This section describes a search among 11 crystals of two elements for a volume per atom of 14.61 Å³ (tolerance 1.00 Å³). Candidates were calculated sequentially with LAK in VASP 6.6.1. The mean atomic mass of each candidate is already known and is listed below.

```
candidate,structure,mean atomic mass (u)
TiC,P3m1,29.94
PtRu3,Pmm2,124.57
SrCd,CsCl type,100.02
BiTe,rock salt,168.29
SiO2,P3_221,20.03
CsI,rock salt,129.91
BaPt5,P6/mmm,185.46
CoNi3,Cu3Au type,58.75
Al3W,I4/mmm,66.20
TaAl3,Cmmm,65.47
MgB2,P6/mmm,15.31
```

Among crystals of two elements, a higher mean atomic mass has in earlier results mostly gone with a larger volume per atom. The selection of candidates was guided accordingly.

For CsI, taken first, the result is 58.35 Å³. As the result exceeds the target, we turned to MgB2, whose mean atomic mass is lower (15.31 u). The calculated value is 9.47 Å³. A linear estimate from the two most recent results places the target near a mean atomic mass of 27.36 u. The nearest remaining candidate is TiC, with 29.94 u, which yields 11.62 Å³. From the last two results, a linear estimate gives a mean atomic mass of approximately 50.29 u. Among the candidates not yet calculated, CoNi3 (58.75 u) is nearest, and its value is 11.21 Å³. The result for CoNi3 moved away from the target, contrary to the rule of thumb, so the mean atomic mass is evidently not the only factor. Since the result is too low, a candidate with a higher mean atomic mass was selected, namely Al3W (66.20 u), which gives 15.09 Å³. Its value matches the target of 14.61 Å³ within the tolerance, so this is the crystal being looked for.